Target density for SnS2 (Fd-3m): search over share of S replaced by Se

For SnS2 (Fd-3m), the share of S replaced by Se is varied until the density comes to 4.961 g/cm³ within 0.060 g/cm³. Runs use SevenNet with SevenNet-l3i5. Only the settings 0, 25, 62.5, 75 and 100 % are available for runs.

At 100 %, the first calculation gives 5.380 g/cm³.

The value from the first run, made at an end of the range, is too high. The settings left all lie on one side. The next run uses 62.5 % and yields 4.947 g/cm³.

The result lies within the tolerance of the target, and the search stops after two runs.

An exact value of 4.961 g/cm³ would lie at about 63.7 %, by interpolation.